Among 11 crystals of space group Imm2 that contain arsenic, I'm looking for one whose formation energy comes to -0.30 eV/atom, within 0.02 eV/atom. Method: PBE in SIESTA, one candidate per run. From earlier calculations, the volume per atom of each candidate is already known:

| candidate | volume per atom (Å³) |
|---|---|
| AlGa2SbAs2 | 26.2 |
| Ga5AsP4 | 21.8 |
| In5AsP4 | 27.4 |
| AlGa2As2N | 18.9 |
| In5AsN4 | 18.5 |
| Al2GaAsP2 | 22.1 |
| TaNbAsP | 16.9 |
| Al4In4BiAs7 | 27.9 |
| Al2InAsP2 | 23.7 |
| NbVAsP | 15.7 |
| Al5AsP4 | 21.6 |

For crystals of space group Imm2 that contain arsenic, previous results show the formation energy is mostly higher where the volume per atom is larger. We use this to pick the next candidate.

1. Starting with Al2GaAsP2, the calculated formation energy is -0.53 eV/atom.
2. The result is below the target, so the next candidate should have a larger volume per atom. AlGa2SbAs2 has 26.2 Å³ and comes out at -0.30 eV/atom.

That is the one. Finished after two runs.